## Finding the right elastic constant C33 among crystals that contain tellurium

Which of these 8 crystals that contain tellurium has an elastic constant C33 of 90 GPa, give or take 1 GPa? We work through them one by one with Stillinger-Weber runs in LAMMPS 22 Jul 2025. Below is the volume per atom per candidate, as found in earlier calculations.

```
candidate           volume per atom (Å³)
Cd4HgTe5 (P3m1)                   33.926
Zn3TeS2 (P3m1)                    22.885
Cd4Te2SeS (P3m1)                  29.931
CdHg2Te3 (P3m1)                   33.793
Cd3TeS2 (P3m1)                    27.593
Zn2Cd2Te3Se (P3m1)                29.457
Zn5Cd2Te7 (R3m)                   29.881
Hg3TeS2 (P3m1)                    27.587
```

The choice is guided by earlier results for crystals that contain tellurium, where a larger volume per atom mostly came with a lower elastic constant C33. The first run is Cd4HgTe5, giving 72 GPa. Too low, so we chose Cd4Te2SeS, with a smaller volume per atom of 29.931 Å³. It gives 90 GPa. That settles it: this is the crystal we were looking for.